Among 10 films that contain tin, which one has an ionisation energy of 7.2 eV, to within 0.1 eV? Candidates are calculated one after the other with r2SCAN+rVV10 in the unnamed plane-wave code.

The table below lists the previously calculated mean nearest-neighbour distance for each of the candidates.

```
candidate          crystal structure    film  mean nearest-neighbour distance (Å)
CaSnO3(11-20)                    R-3  11.0 Å                                 2.08
SnPb2Te2Se(10-10)              P-3m1   7.8 Å                                 2.94
Sn3PbO8(010)                    Cmmm  10.4 Å                                 2.03
Ca2SnO4(100)                    Pbam   5.7 Å                                 2.10
SnPb2Se3(11-20)                P-3m1   8.5 Å                                 2.80
ZnSnAsP(010)                      Cc   4.1 Å                                 2.38
SnPbSeS(11-20)                   R3m  10.7 Å                                 2.67
Ba4CdHgSn2(10-10)               R-3m   3.5 Å                                 3.36
HfSnO4(010)                     Cmmm  10.4 Å                                 2.02
BeCdSn2P4(100)                   I-4  14.2 Å                                 2.31
```

Earlier results for films that contain tin show that those with a larger mean nearest-neighbour distance mostly have a lower ionisation energy. This relation is used to guide the choice of candidates.

Starting with BeCdSn2P4(100), the result obtained is 4.9 eV. Since the result falls short of the target, the next candidate should have a smaller mean nearest-neighbour distance. HfSnO4(010), at 2.02 Å, is selected and yields 7.3 eV. This is the crystal that was sought, and the search concludes here.